### Screening crystals of space group I-4m2 that contain phosphorus by elastic constant C12

Among 11 crystals of space group I-4m2 that contain phosphorus, we look for an elastic constant C12 of 44.0 GPa, within 1.0 GPa. Calculations with PET-OMat-S in UPET test the candidates one after another. The formation energy of every candidate is known from earlier calculations. Here they are.

```
candidate  formation energy (eV/atom)
AlGa2AsP2                      -0.453
SrGaCuP2                       -0.556
AlIn2AsP2                      -0.336
Ga3As2P                        -0.354
Al2In3P5                       -0.373
In3As2P                        -0.228
CaZnNiP2                       -0.608
CeFeRuP2                       -0.984
Al3P2N                         -0.678
Al2InSbP2                      -0.298
Al3As2P                        -0.524
```

A rule from earlier results applies to crystals of space group I-4m2 that contain phosphorus. Those with a higher formation energy mostly have a lower elastic constant C12. So the formation energy guides the choice.

The first candidate is Al2InSbP2. Its elastic constant C12 comes out at 23.7 GPa. Below target, so the search turns to a lower formation energy. AlGa2AsP2 has -0.453 eV/atom and gives 26.2 GPa. Too low. We move to a lower formation energy and pick CaZnNiP2 (-0.608 eV/atom). The result is 44.2 GPa. It meets the tolerance. This crystal is the answer, found after three runs.